# Among crystals of space group P4mm that contain iron, one with the right bulk modulus

The search covers 11 crystals of space group P4mm that contain iron, looking for one with a bulk modulus of 187.2 GPa, within 4.0 GPa. Each candidate is calculated separately with SevenNet-l3i5 in SevenNet. The table shows the formation energy for every candidate, taken from earlier calculations.

```
candidate,formation energy (eV/atom)
Zn2Fe3Co3C2,-0.06
ScTaFeRu,-0.39
MnFeCo3Ni3,-0.01
VFeCu2Sb2,0.18
TiVMnFe,-0.36
Fe2Co3Pt3,-0.14
Fe2Pd3Pt3,-0.19
CdFeIrPb,0.48
Sc2TaNbFe2Ru2,-0.36
Fe2Ag3Pd3,0.10
MnFeNi9Pt,-0.08
```

Earlier results for crystals of space group P4mm that contain iron show that those with a higher formation energy mostly have a lower bulk modulus. This guides the choice of the next candidate. The first candidate is MnFeCo3Ni3, with a bulk modulus of 130.7 GPa. The value falls short, which calls for a lower formation energy. Next comes TiVMnFe, with -0.36 eV/atom, and it yields 188.3 GPa. That is close enough to the target to end the search, after two runs, with this crystal.